Using PBEsol in SIESTA 5.4.2, I search for the strain along [010] under uniaxial stress at which the mean nearest-neighbour distance of HfTa2NbO8 (Imm2) equals 2.0073 Å, within 0.0010 Å. The settings at which I am able to carry out runs are -3, -2, -1 and 0 %.

My first run is at -1 %. The result is 2.0052 Å. My result is too low at this point. Since stretching a crystal usually moves its atoms apart, the next setting should be 0 %. It gives 2.0112 Å. Between the neighbouring settings -1 % and 0 % the result passes 2.0073 Å, but neither of them comes within the tolerance. Of the two, -1 % is closer, giving 2.0052 Å. If I draw a straight line between them, it meets the target at roughly -0.7 %.